For WSi2 (I4/mmm), the lattice parameter a is to be brought to 4.6806 Å within 0.0070 Å by choosing the share of Si replaced by Ge. Runs use r2SCAN+SOC in the unnamed plane-wave code. No setting other than 0, 12.5, 62.5, 87.5 and 100 % can be run.

First run at 0 %: the result is 4.5418 Å.

12.5 % comes next and gives 4.5637 Å. The opening run, made at the end of the range, came out too low, which left only one direction to search.

Drawing a straight line through the last two results puts the target near 79 %. At 87.5 %, the nearest available, the value is 4.6833 Å.

This is close enough, and the search ends.